Which of 11 sheets that contain selenium has an interlayer binding energy of 0.210 J/m², within 0.006 J/m²? The interlayer binding energy is calculated with rev-vdW-DF2 in Quantum ESPRESSO 7.5, one candidate at a time. For reference, the layer spacing of each candidate, known from previous calculations, is tabulated here.

| candidate | form | layer spacing (Å) |
|---|---|---|
| MoTeSe | turned 180°, Te over Se | 7.425 |
| GeSe | parallel, Ge over Se | 5.364 |
| HfSeS | turned 180°, Se over Hf | 6.123 |
| WSe2 | turned 180°, Se over a hollow | 6.703 |
| MoSeS | parallel, S over Mo | 6.321 |
| SnSeS | parallel, Se over S | 6.818 |
| GaInSe2 | parallel, Se over Ga | 8.262 |
| PbSe | turned 180°, Pb over Pb | 4.432 |
| MoSe2 | turned 180°, Se over a hollow | 6.635 |
| In2SeS | parallel, S over Se | 9.037 |
| GaSe | parallel, Se over Se | 8.687 |

For sheets that contain selenium, a larger layer spacing has mostly been found together with a lower interlayer binding energy in earlier results. The next candidate was selected on this basis.

1. Starting with In2SeS, an interlayer binding energy of 0.152 J/m² is obtained.
2. Too low. Next is GaInSe2, whose layer spacing is smaller (8.262 Å). Result: 0.243 J/m².
3. Linear estimate: layer spacing about 8.543 Å. The closest remaining candidate is GaSe, at 8.687 Å. Result: 0.159 J/m².

The search was concluded with no match found. A layer spacing between 8.262 Å and 8.687 Å is expected for the wanted crystal, based on the results obtained and the rule followed, and the untried candidates were checked against that range without success. Nearest result: GaInSe2, 0.243 J/m².